## Search over biaxial strain in the (001) plane for a set band gap in HfO2 (rutile)

Calculations with PBE, run in Quantum ESPRESSO 7.5, are used to find the biaxial strain in the (001) plane at which HfO2 (rutile) has a band gap of 4.099 eV to within 0.003 eV. Runs can be performed only at -3, -1.5, 0, +1.5 and +3 %.

Starting at 0 % gives 3.982 eV. The value is too low. With only one run the direction is unknown, so a second run follows at +3 %, giving 3.825 eV.

Reversing direction, the next run at -1.5 % returns 4.090 eV. The last step helped but did not reach the target. The next run, at -3 %, gives 4.097 eV. That meets the target of 4.099 eV within the tolerance, and the search stops after four runs.